Selection among crystals of space group P3m1 by bulk modulus

Calculations with WC in SIESTA 5.4.2, performed for one candidate at a time, were used to find which of 13 crystals of space group P3m1 has a bulk modulus of 76.1 GPa, within 1.0 GPa. Values of the mean nearest-neighbour distance from earlier calculations are available for all candidates and are collected in the table below.

```
candidate   mean nearest-neighbour distance (Å)
Ga2SbAs                                  2.5265
GaInSb2                                  2.7148
MgZnO2                                   1.9779
Al2SbAs                                  2.5332
MgZnS2                                   2.3744
GaAlSb2                                  2.6693
Ga2AsP                                   2.3981
MgHgSe2                                  2.6244
AlGaBi2                                  2.7597
Mg2HgTe2Se                               2.7258
Zn2HgTe2Se                               2.6250
Zn2TeSe                                  2.4907
CdHgSeS                                  2.5735
```

Among crystals of space group P3m1, a larger mean nearest-neighbour distance has mostly gone with a lower bulk modulus in earlier results. The search was guided by this relation.

For MgZnO2, the first candidate, the calculated bulk modulus is 130.7 GPa.

Next, Zn2TeSe was chosen for its larger mean nearest-neighbour distance of 2.4907 Å, since the previous value was too high. It yields 63.5 GPa.

Following the linear estimate of about 2.3945 Å for the mean nearest-neighbour distance, the next candidate was Ga2AsP (2.3981 Å), which yields 75.8 GPa.

Since its value matches the target of 76.1 GPa within the tolerance, this crystal is the one that was looked for.